This search goes through 12 crystals of four elements until one reaches an effective hole mass of 2.131 mₑ within 0.080 mₑ. Calculations use LDA in SIESTA 5.4.2, one candidate at a time. The crystal structures were relaxed beforehand with PBE.

Known values of minimum direct gap from earlier calculations are collected here for all candidates.

| candidate | minimum direct gap (eV) |
|---|---|
| YScAl2N4 (Pmm2) | 0.8 |
| MgZnGa4O8 (F-43m) | 2.7 |
| BaZrAl2O6 (P4/mmm) | 2.0 |
| MgCd3HgTe5 (Imm2) | 0.4 |
| Zr2SiGeO8 (Pmmm) | 0.8 |
| Sc2AlIn3N6 (Cm) | 1.3 |
| Ba2TiSnO6 (P4/mmm) | 1.6 |
| Al2GaAsP2 (P3m1) | 1.5 |
| SrYGaO4 (I4mm) | 3.9 |
| SrAg4PbO4 (C2) | 1.9 |
| K3TaNb2O9 (P4mm) | 2.2 |
| Y2Sc2GaN5 (R3m) | 1.1 |

The choice of candidate follows a trend seen in earlier results for crystals of four elements: a larger minimum direct gap mostly comes with a larger effective hole mass.

For YScAl2N4, the first candidate, the calculated effective hole mass is 0.414 mₑ.

Since the value is too low, we choose MgZnGa4O8, whose minimum direct gap is larger at 2.7 eV. The result is 2.157 mₑ.

The search therefore ends here, with this crystal as the one sought.